We have 10 crystals that contain sulfur. We want one whose band gap is 0.88 eV, give or take 0.05 eV. The band gap comes from PBE+D3(BJ) calculations in GPAW with local orbitals, one crystal after another. For every candidate, we already know the mean atomic mass:

| candidate | structure | mean atomic mass (u) |
|---|---|---|
| Sb4Se5S | Pmn2_1 | 91 |
| GaInS2 | P3m1 | 62 |
| Ga2Au2SeS3 | P3m1 | 89 |
| Sb4Te3S3 | C2/m | 97 |
| SeS11 | C2 | 36 |
| Al4TeSe2S | P3 | 53 |
| TeS2 | C2 | 64 |
| Sb2S3 | Pnma | 68 |
| In2SeS | P-3m1 | 85 |
| K2Ga2SeS3 | P3m1 | 49 |

We use a trend from earlier results. In crystals that contain sulfur, the band gap is mostly smaller when the mean atomic mass is higher.

1. The first candidate is Al4TeSe2S. Its band gap comes out at 1.17 eV.
2. The result is above the target. Next: a crystal with a higher mean atomic mass, namely TeS2 (64 u). Result: 0.90 eV.

That matches the target. The search stops here.